**Locating a wanted ionisation energy among films that contain antimony**

Here the question is which of 10 films that contain antimony reaches an ionisation energy of 4.672 eV, within 0.020 eV. We answer it by calculating one candidate after another with TPSS in VASP 6.6.1. We take the geometries from an earlier relaxation with PBEsol.

The table below collects the band gap of every candidate, taken from earlier calculations.

```
candidate            crystal structure                    film  band gap (eV)
Al3SbAs2(100)                     Imm2                  10.3 Å           0.71
BiSbTe2Se(010)                      Cm                   8.5 Å           0.49
Al2Ga4SbAsP4(11-20)                  –  8 Å, As at the surface           1.03
GaIn4Sb2P3(11-20)                  R3m                   6.4 Å           0.41
AlSb(110)                  zinc blende                   8.7 Å           0.74
Ga3InSbAs3(010)                     Cm                  10.4 Å           0.69
Al4Sb3As(010)                       Cm                   4.3 Å           1.59
Al2Ga4BiSbP4(11-20)                  –  8 Å, Bi at the surface           0.89
AlGa2SbP2(11-20)                     –  8 Å, Sb at the surface           0.94
Al2BSbAs2(100)                    Imm2                   3.9 Å           1.67
```

Earlier results indicate that, within films that contain antimony, the ionisation energy is mostly higher where the band gap is larger. This trend guides the selection. We begin with AlGa2SbP2(11-20) and obtain 5.029 eV. Too high, so we pick a crystal with a smaller band gap. The choice is BiSbTe2Se(010), at 0.49 eV, which gives 4.663 eV. This meets the target of 4.672 eV, so this crystal is the one sought.